**Finding the strain along [010] under uniaxial stress for a target transverse strain in Nb2VNi (Ama2)**

At which strain along [010] under uniaxial stress does the transverse strain of Nb2VNi (Ama2) come to 0.245 %? The answer is found by calculations with r2SCAN in the unnamed plane-wave code. A deviation of up to 0.050 % is accepted. The available settings are limited to -1.6, -0.8, +0.8 and +1.6 %.

At -1.6 %, the first run gives 0.527 %.

The value so far is too high. Since a crystal that is stretched in one direction usually shrinks across it, the next setting is taken from the side this points to. That setting is -0.8 %. It gives 0.261 %. This value lies within the tolerance. The search is complete after two runs.